The question considered is which of 12 crystals of 5 elements reaches a volume per atom of 14.2 Å³, with a tolerance of 0.7 Å³. The volume per atom is computed candidate by candidate, with PET-OMat-S in UPET. The candidates and their known mean atomic mass are as follows.

```
candidate       structure  mean atomic mass (u)
Ga4In4SbAs5P2        Fmm2                    81
La2AuPt3Si2Sn2         C2                   135
CdAg2SnTe2Se2        Fmm2                   108
CdAg2SiSe2S2           C2                    72
Hf4Si4P2ICl          I4mm                    88
NaAgBi2P4Se12          P1                    81
ZrHf2TiC2N2          P3m1                    69
Ba2SrHf4PbO12      I4/mmm                    74
MgCdCu4Sn2S8        P-42m                    55
Ta2Nb2WMoN6           P-6                    76
ZrHf2Ti4NbSi8        Pmm2                    60
MgMn6Al2GaAs3       P-6m2                    54
```

Among crystals of 5 elements, a higher mean atomic mass has mostly gone with a larger volume per atom in earlier results, and the search uses this as a guide.

The first calculation, for NaAgBi2P4Se12, yields 28.2 Å³. The value is above the target. Next comes a crystal with a lower mean atomic mass: MgMn6Al2GaAs3, at 54 u. Its result is 14.4 Å³. With this result the target of 14.2 Å³ is met within the tolerance, and this crystal is therefore the answer.